Here we look for the biaxial strain in the (001) plane at which the net spin moment per atom of V3MoO8 (C2/m) equals 0.335 μB, within 0.005 μB, based on PBEsol calculations in the unnamed plane-wave code. Runs are available only at the following settings: -1.5, -0.75, 0, +0.75 and +1.5 %.

At +1.5 %, the starting point, the result is 0.350 μB.

Since the first value, taken at one end of the available settings, was too high, the remaining candidates all lie on a single side. Next comes +0.75 %, and it gives 0.333 μB.

The result lies within the tolerance, and the search is finished.

To hit 0.335 μB exactly, interpolation between the runs gives a setting of about +0.838 %.